The aim of this series is to determine at which strain along [111] under uniaxial stress the minimum optical phonon frequency of Si5Sn3 (P-43m) reaches 28.9 cm⁻¹, within 0.5 cm⁻¹. Calculations with GFN1-xTB in tblite are used to answer this. The runs are restricted to -2.4, -1.2, 0 and +1.2 %, and no other settings are available.

The initial run was made at +1.2 % and produced 30.9 cm⁻¹.

The first run used the setting at one end of the range, and its value came out too high. That leaves only the settings on one side, so 0 % is tried next. It gives 28.9 cm⁻¹. The search is therefore complete, having required two runs in total.